### Biaxial strain in the (100) plane as a route to a target volume per atom in HfNb3N4 (Imm2)

The question is at which biaxial strain in the (100) plane the volume per atom of HfNb3N4 (Imm2) reaches 11.4 Å³, within 0.1 Å³. Calculations with PBE in CP2K answer it. Calculations are available only at 0, +1, +2 and +3 %, so the answer must be chosen from these settings.

The search begins at +1 % with a value of 11.1 Å³. It is known that stretching a crystal usually gives it more volume. The present value is too low, so the search moves to +2 % and obtains 11.2 Å³. A further step in the same direction, to +3 %, gives 11.4 Å³, the last one having fallen short of the target. This agrees with the target of 11.4 Å³ within the tolerance, so the search ends after three runs.

For reference, the runs described above are listed below in the order of execution.

```
strain (%)	volume per atom (Å³)
1	11.1
2	11.2
3	11.4
```